# Al2Ni9Ge (P4/mmm): locating the biaxial strain in the (100) plane that yields a chosen volume per atom

For Al2Ni9Ge (P4/mmm), the biaxial strain in the (100) plane is sought at which the volume per atom equals 11.40 Å³ to within 0.01 Å³. The volume per atom is calculated with SevenNet-l3i5 using SevenNet. Calculations could be carried out only at the following settings: 0, +0.75, +1.5 and +2.25 %.

Starting at 0 %, the calculation yielded 11.29 Å³. Since the value so far is too low and stretching a crystal usually gives it more volume, the search continued with +0.75 %. This run gave 11.34 Å³. The last two results, joined by a straight line, indicate roughly +1.65 %. At +1.5 %, the closest setting, the result was 11.40 Å³. The target is thus met within the tolerance, and the search concludes.

A complete record of the runs, arranged in the order in which they were performed, is given below.

```
strain (%),volume per atom (Å³)
0,11.29
0.75,11.34
1.5,11.40
```